# Matching a required minimum direct gap within a set of crystals of space group R3m

Among 11 crystals of space group R3m, one is sought whose minimum direct gap equals 3.75 eV within 0.10 eV. The candidates are calculated one after the other with AM05 in Quantum ESPRESSO 7.5. The table below lists the mean nearest-neighbour distance of each candidate, as obtained in earlier calculations.

| candidate | mean nearest-neighbour distance (Å) |
|---|---|
| Al4As3P | 2.426 |
| GaAlSb2 | 2.657 |
| InGaZnO4 | 1.986 |
| Mg2TeS | 2.544 |
| Zn2TeS | 2.401 |
| BaTiO3 | 2.051 |
| ZnCdTe2 | 2.686 |
| ScZnInO4 | 2.030 |
| LiNbO3 | 1.896 |
| GaAlN2 | 1.908 |
| MgHgTeSe | 2.690 |

The choice is guided by earlier results for crystals of space group R3m: where the mean nearest-neighbour distance is larger, the minimum direct gap mostly takes a smaller value.

Starting with Zn2TeS, the calculated minimum direct gap is 0.30 eV. As the value falls short of the target, the next candidate should have a smaller mean nearest-neighbour distance. This is GaAlN2, at 1.908 Å, which gives 2.63 eV. Since the value is too low, a candidate with a smaller mean nearest-neighbour distance is chosen, namely LiNbO3 (1.896 Å). The calculation gives 3.71 eV. The search is thus complete: this crystal meets the requirement within the tolerance.